# Finding the share of Ni replaced by Pt that gives Ta2Ni (I4/mcm) a chosen volume per atom

Calculations with PET-OMat-S in UPET are used to answer one question: at which share of Ni replaced by Pt does Ta2Ni (I4/mcm) reach a volume per atom of 15.6 Å³, within 0.1 Å³? Not every setting can be computed. The runs are limited to 0, 25, 50, 75 and 100 %.

Our first run is at 100 %. It yields 17.7 Å³. The first setting tried was the outermost one available. The value it produced was too high. Only one direction is left open. The next run uses 75 % and returns 17.2 Å³. Still short of the target, we push on in the same direction. At 25 % the value is 16.2 Å³. The last step went the right way but not far enough. The next run goes further, to 0 %, and gives 15.6 Å³. This meets the target of 15.6 Å³ within the tolerance. The search took four runs.